We seek the biaxial strain in the (111) plane at which InP (zinc blende) has a band gap of 0.506 eV, to within 0.010 eV, and we use PBEsol+D3(BJ) in GPAW 26.7.0 to find it. The setting must come from the list -0.75, 0, +0.75 and +1.5 %, as these are the only values at which a run is possible.

We begin at 0 % and obtain 0.729 eV.

Too high a value and only one run leave the direction open. A second calculation at +0.75 % returns 0.616 eV.

A straight line through the last two runs reaches the target at about +1.48 %. The nearest available setting is +1.5 %, and it gives 0.507 eV.

Here the result reaches the target of 0.506 eV within the tolerance, and the search ends.

The runs discussed so far are summarised in the following table, in chronological order.

| strain (%) | band gap (eV) |
|---|---|
| 0 | 0.729 |
| 0.75 | 0.616 |
| 1.5 | 0.507 |